# Finding the pressure at which Sr2HfTiO6 (P4/mmm) reaches a target mean nearest-neighbour distance

The question addressed here is the pressure needed for the mean nearest-neighbour distance of Sr2HfTiO6 (P4/mmm) to reach 2.1560 Å within 0.0030 Å. It is answered by PBE calculations run in CP2K 2026.2. Calculations are available only at 0, 4, 8 and 12 GPa.

The first run, at 12 GPa, gives 2.1171 Å. So far the value is too low. It is known that pressure usually brings the atoms closer together. The next run accordingly used 8 GPa and obtained 2.1311 Å. From a linear estimate through the last two points, the target lies at about 0.9 GPa. The next run therefore uses 0 GPa and gives 2.1633 Å. Since the results at 0 GPa and 8 GPa bracket the target, 4 GPa is chosen next. The value there is 2.1464 Å. The neighbouring settings 0 GPa and 4 GPa give results on either side of 2.1560 Å, both outside the tolerance. No setting in the search satisfies it. The best available is 0 GPa, with 2.1633 Å, while a linear estimate puts the target at about 1.7 GPa.

The following table summarises every run discussed above, listed in the order of execution.

\begin{tabular}{lr}
\hline
pressure (GPa) & mean nearest-neighbour distance (Å) \\
\hline
12 & 2.1171 \\
8 & 2.1311 \\
0 & 2.1633 \\
4 & 2.1464 \\
\hline
\end{tabular}